Using PBE+D3(BJ) in CP2K, we look for the pressure that brings the band gap of Al4Te2SeS (P3m1) to 0.692 eV, with a tolerance of 0.010 eV. The available settings are limited to 0, 0.5, 1 and 2 GPa.

At 0.5 GPa, the first calculation yields 0.838 eV. That is too high, and a single run doesn't tell us which way to go, so a second run is made at 0 GPa. It gives 0.904 eV. A straight line through the last two runs reaches the target at about 1.61 GPa. The nearest setting available is 2 GPa, which gives 0.691 eV. The result falls within the tolerance, so the search is finished after three runs.